## Effect of biaxial strain in the (001) plane on the volume per atom of SnPS3 (P2_1/c)

The question is at which biaxial strain in the (001) plane the volume per atom of SnPS3 (P2_1/c) reaches 24.05 Å³, within 0.03 Å³. We answer it with PET-OMat-S calculations in UPET. Keep in mind that the calculations are available at -0.75, 0, +0.75 and +1.5 % and at no other settings.

A first calculation at 0 % returns 24.22 Å³. The current value is too high, and stretching a crystal usually gives it more volume. This points to -0.75 % as the next setting. The run gives 24.06 Å³. This falls inside the tolerance, so no further runs are needed. In total the search took two runs.